For ThSe3 (P2_1/m), we search for the share of Se replaced by S that brings the density to 6.143 g/cm³. A result within 0.050 g/cm³ counts as a match. The method is r2SCAN+D3(BJ), and the program is the unnamed code. The runs are limited to 0, 33.3, 50, 83.3 and 100 %.

At 33.3 %, the first run gives 6.241 g/cm³.

The result is too high. One run is not enough to show the direction. So we also run at 83.3 %, which gives 5.540 g/cm³.

The results at 33.3 % and 83.3 % are on either side of the target. We try 50 %, which lies between them. This gives 6.013 g/cm³.

The search ends without a match. The target is 6.143 g/cm³. The results for 33.3 % and 50 % lie on either side of it, but neither is close enough. The best is 33.3 %, which gave 6.241 g/cm³. Linear interpolation puts the target at about 40 %.